**Band gap of LiCl (wurtzite) as a function of thickness of a film with (10-10) faces**

The aim of this series of runs is to find the thickness of a film with (10-10) faces at which the band gap of LiCl (wurtzite) reaches 5.760 eV, within 0.005 eV. Each run is a PBE calculation in GPAW. Because runs are possible only at 3.4, 6.8, 10.2 and 13.6 Å, any setting outside this list lies beyond what the data set can address.

The search begins at 10.2 Å, where the result is 5.773 eV. This is too high, and a single run does not show which way to move, so a second run is made at 6.8 Å, which gives 5.832 eV. The last change went the wrong way. A run on the other side, at 13.6 Å, returns 5.761 eV. This meets the target of 5.760 eV within the tolerance, and the search stopped after three runs in total.